A crystal with a chosen density of states near the Fermi level among crystals of space group C2/m that contain ruthenium

The question was which of 14 crystals of space group C2/m that contain ruthenium comes to a density of states near the Fermi level of 0.677 states/eV per atom, within 0.030 states/eV per atom. I calculated the density of states near the Fermi level one candidate at a time with r2SCAN in VASP. I started from the known mean atomic mass of each candidate, listed in the table below.

```
candidate   mean atomic mass (u)
RuSe4                         83
ZrRu3N4                       56
Al6CuRu2                      48
PtRu2                        132
RhRu                         102
TaNb4Ru5                     106
NiRuMo                        85
TiRuBi2O6                     66
Ru2Mo                         99
RhRu5                        101
Ir5Ru                        177
Al3Cu3Ru4                     68
RhRu2                        102
Na4PtRuSb4                    88
```

In earlier results for crystals of space group C2/m that contain ruthenium, the ones with a higher mean atomic mass mostly have a higher density of states near the Fermi level too, so I picked candidates with that in mind.

To begin with I took ZrRu3N4, which gave 0.479 states/eV per atom. Since the result was below the target, I moved to RuSe4, with a higher mean atomic mass of 83 u, and got 0.274 states/eV per atom. RuSe4 did not behave as the rule of thumb suggested and moved the result away from the target. Evidently the mean atomic mass is not the whole story, and I kept going. Being too low, the result pointed to a crystal with a higher mean atomic mass. That was PtRu2, at 132 u, with a result of 0.917 states/eV per atom. A linear estimate from the last two results gives a mean atomic mass of roughly 114 u, so I took TaNb4Ru5, the nearest of those left at 106 u, and got 0.668 states/eV per atom. This is therefore the crystal the search was meant to find, reached after four runs.